The task is to find the share of Si replaced by Sn at which SiC (zinc blende) has a transverse speed of sound of 5.66 km/s, within 0.20 km/s, using PBEsol in VASP 6.6.1. Calculations are available only at 0, 25, 50, 75 and 100 %.

The search starts at 0 %, which gives 7.63 km/s.

At the first setting, which lies at one end of those available, the value is too high. It follows that the next candidate is 50 %. This run gives 4.71 km/s.

Through the last two results, a straight line meets the target at about 34 %, so the next run is at 25 %. It gives 5.73 km/s.

The search therefore ends, since the result is within the tolerance.